# The strain along [0001] under uniaxial stress at which HfTiTa2Nb2C6 (P3m1) reaches a target mean nearest-neighbour distance

The task is to set the strain along [0001] under uniaxial stress so that the mean nearest-neighbour distance of HfTiTa2Nb2C6 (P3m1) is 2.2114 Å, give or take 0.0008 Å. We use PBEsol calculations in VASP. The runs are limited to -1.2, 0, +1.2 and +2.4 %.

At 0 %, the first run gives 2.2137 Å. The result was too high, so the setting had to change. From physics, stretching a crystal usually moves its atoms apart. This points to -1.2 %, which gave 2.2096 Å. Between -1.2 % and 0 % there is no other setting. The target of 2.2114 Å lies between their results, but neither is within the tolerance. The closest is -1.2 %, with 2.2096 Å. A linear estimate gives about -0.7 %.